I sought the strain along [100] under uniaxial stress at which the effective hole mass of TaNbO5 (Pmc2_1) reaches 1.586 mₑ within 0.007 mₑ, using r2SCAN calculations in VASP. The crystal structures were relaxed beforehand with PBEsol. Calculations can be carried out only at the following settings: -4.5, -3, -1.5 and 0 %.

My first run used 0 % and gave a value of 1.724 mₑ. Starting from an extreme setting gave a value that was too high. With every remaining setting on one side, -1.5 % was tried next, and the result was 1.684 mₑ. A straight line through the last two runs reaches the target at about -5.2 %. The nearest available setting is -4.5 %, which gave 1.584 mₑ. The result agrees with the target within the tolerance, and the search was complete after three runs.